Using PBEsol in VASP, I look for the pressure at which the mean nearest-neighbour distance of Sc2TaNbO8 (Pnc2) equals 1.934 Å, within 0.002 Å. Runs are available at 0, 4, 8, 12 and 16 GPa and at no other setting.

I start at 8 GPa and get 1.949 Å. With the value too high, I look at what we know: pressure usually brings the atoms closer together. This points me to 16 GPa, and that run gives 1.934 Å. This meets the target of 1.934 Å within the tolerance, and the search stops.